### Searching among crystals of space group P4/mmm for a wanted formation energy

There are 12 crystals of space group P4/mmm to choose from. The target is a formation energy of −0.6049 eV/atom, with a tolerance of 0.0900 eV/atom. The candidates are calculated one after another with r2SCAN in VASP 6.6.1. Earlier calculations give the mean nearest-neighbour distance for every candidate. We collect them in the following table.

| candidate | mean nearest-neighbour distance (Å) |
|---|---|
| BaSrRu2O6 | 2.1450 |
| Na2Mg3P2S | 2.6172 |
| CsMg4P3 | 2.7142 |
| BaYFe2O5 | 2.1255 |
| Ta2Al5Ag | 2.7515 |
| BaZrFe2O6 | 2.0512 |
| VAlCo2 | 2.4674 |
| TiTaAl2 | 2.8222 |
| Nb2MoN3 | 2.1516 |
| VRh | 2.6471 |
| Sr2ZrTiO6 | 2.1511 |
| Lu2Ga8Co | 2.7010 |

We use a trend to guide the search. For crystals of space group P4/mmm, earlier results link a larger mean nearest-neighbour distance to a higher formation energy in most cases.

First, Ta2Al5Ag is calculated. The result is −0.1137 eV/atom.

The last result is above the target. So I looked for a smaller mean nearest-neighbour distance. Na2Mg3P2S has a mean nearest-neighbour distance of 2.6172 Å and gives −0.6986 eV/atom.

I drew a straight line through the last two results. It meets the target at a mean nearest-neighbour distance of roughly 2.6387 Å. VRh is nearest to this, with 2.6471 Å, and gives −0.3960 eV/atom.

After three runs, no matching crystal was found. The search rule and the earlier results set the expected mean nearest-neighbour distance between 2.6172 Å and 2.6471 Å. However, no untried candidate has a mean nearest-neighbour distance in this interval. The nearest result belongs to Na2Mg3P2S, with a value of −0.6986 eV/atom.